Screening crystals of three elements for a target mean nearest-neighbour distance

The task is to identify which of 12 crystals of three elements has a mean nearest-neighbour distance of 2.79 Å, within 0.03 Å. The mean nearest-neighbour distance is calculated with PBEsol in GPAW, one candidate at a time. As a basis for the selection, the table lists the previously known mean atomic mass of each candidate.

\begin{tabular}{lrr}
\hline
candidate & structure & mean atomic mass (u) \\
\hline
Ge2PbSe3 & Immm & 98.2 \\
LuTaO4 & I-4m2 & 70.0 \\
AlInCu & Fmmm & 68.4 \\
AlCuRh & P3m1 & 64.5 \\
ZnGa4Au & Pmn2\_1 & 90.2 \\
Pb7Se5S2 & C2/m & 136.4 \\
FeCoPd & I4mm & 73.7 \\
Hf3TiMo8 & P-4m2 & 112.6 \\
ZrTa2C3 & P-3m1 & 81.5 \\
ZnSn3O4 & Pm-3m & 60.7 \\
Cs2SiAs2 & Ibam & 88.7 \\
Pb3TeSe2 & P2\_1/m & 151.2 \\
\hline
\end{tabular}

In earlier results for crystals of three elements, the crystals with a higher mean atomic mass mostly also have a larger mean nearest-neighbour distance. The search makes use of this.

The search begins with LuTaO4, which gives 2.01 Å.

This is too low, so a crystal with a higher mean atomic mass is taken next. The choice is Pb7Se5S2, with a mean atomic mass of 136.4 u, and it gives 2.99 Å.

The last two results, joined by a straight line, point to a mean atomic mass of about 122.8 u. Calculation for the nearest remaining candidate, Hf3TiMo8 with 112.6 u, returns 2.78 Å.

This crystal therefore meets the target of 2.79 Å, and the search concludes after three runs.